Our aim was to locate the share of Si replaced by Sn at which Si3Ge3N8 (C2) has a formation energy of -0.2474 eV/atom, allowing a deviation of 0.0400 eV/atom, and we did this through a series of PBEsol calculations in the unnamed code. The calculations could only be carried out at 0, 33.3, 66.7 and 100 %, so the answer has to be read from these settings.

At 0 %, the first calculation returned -0.6204 eV/atom. After the first run, made at an extreme of the range, came out too low, the direction of the search was fixed, and the following run at 33.3 % produced -0.3680 eV/atom. The direction was right but the step was too small, so the following run went further, to 66.7 %, where we found -0.1477 eV/atom. The search ended without a setting that meets the tolerance. The target of -0.2474 eV/atom lies between the results for the neighbouring settings 33.3 % and 66.7 %, but neither comes close enough, and the nearer of the two is 66.7 % with -0.1477 eV/atom. A straight line between the two results reaches the target at about 52 %.